This section looks for the biaxial strain in the (001) plane that brings the mean nearest-neighbour distance of HfNbV2O8 (P2/m) to 1.958 Å within 0.001 Å. Each run is an LDA calculation in VASP. The settings we are able to run are 0, +1.5, +3 and +4.5 %, and no others.

The first setting is 0 %, which gives 1.943 Å.
We know that stretching a crystal usually moves its atoms apart. With the current value too low, that points towards +1.5 %, and the run there gives 1.947 Å.
A linear estimate from the last two runs points to about +5.6 %. We take +4.5 %, the closest available setting, and get 1.958 Å.
This value is close enough to the target, and we stop after three runs.

The table below lists every run described above, in the order in which it was made.

| strain (%) | mean nearest-neighbour distance (Å) |
|---|---|
| 0 | 1.943 |
| 1.5 | 1.947 |
| 4.5 | 1.958 |